Among 9 films that contain magnesium, a crystal with a surface energy of 0.211 J/m², within 0.040 J/m², was sought. The surface energy was calculated for one candidate at a time with PBE in VASP. The candidates and their mean nearest-neighbour distances, as obtained in earlier calculations, are as follows.

| candidate | crystal structure | film | mean nearest-neighbour distance (Å) |
|---|---|---|---|
| MgNb2O6(100) | P-42_1m | 7.1 Å | 1.89 |
| MgSiP2(10-10) | R-3m | 5.1 Å | 2.40 |
| MgZn2CdTe4(010) | Cm | 11.2 Å | 2.69 |
| MgNi2AgGe2(100) | Pmn2_1 | 4.0 Å | 2.44 |
| Mg3PN(100) | Pnma | 5.9 Å | 2.13 |
| MgPbSeS(11-20) | R3m | 4.0 Å | 2.54 |
| MgZnO2(11-20) | R-3m | 9.1 Å | 2.05 |
| MgTi2O5(001) | Cmcm | 5.1 Å | 1.82 |
| MgCdO2(110) | P4/mmm | 9.2 Å | 2.19 |

Within films that contain magnesium, earlier results link a larger mean nearest-neighbour distance to a lower surface energy in most cases. The candidates were chosen on this basis.

The first candidate is MgTi2O5(001), with a surface energy of 1.124 J/m². To lower the result, a candidate with a larger mean nearest-neighbour distance was selected: MgSiP2(10-10), with 2.40 Å. It gives 0.795 J/m². The result is too high. The next candidate, MgZn2CdTe4(010), has a larger mean nearest-neighbour distance (2.69 Å) and gives 0.237 J/m². The result matches the target of 0.211 J/m² within the tolerance, so this is the crystal sought.